# Which strain along [1-100] under uniaxial stress puts the minimum direct gap of InSe (P6_3/mmc) where I want it

Using r2SCAN+D3(BJ)-ATM in the unnamed code, I vary the strain along [1-100] under uniaxial stress until the minimum direct gap of InSe (P6_3/mmc) is 0.947 eV to within 0.010 eV. For this, I am restricted to runs at -1, 0, +1 and +2 %.

I started at 0 % and got 0.878 eV.

Below target. One run is not enough to choose a direction, so next is −1 %, giving 0.944 eV. Good enough: the result is within tolerance, and I made two runs in total.